## Control of the mean nearest-neighbour distance of PbTiO3 (cubic perovskite) by pressure

At which pressure does the mean nearest-neighbour distance of PbTiO3 (cubic perovskite) reach 2.0728 Å, within 0.0020 Å? We answer this with PBEsol calculations in the unnamed code. The accessible settings are restricted to 0, 4, 8 and 16 GPa.

The run at 0 GPa returns 2.1220 Å. Because pressure usually brings the atoms closer together, a value that is too high points to 8 GPa. It gives 2.0949 Å. From a straight line through the last two points, the target lies near 14.5 GPa. The run at 16 GPa, closest to it, yields 2.0720 Å. This is within tolerance of the target, and no further runs are needed.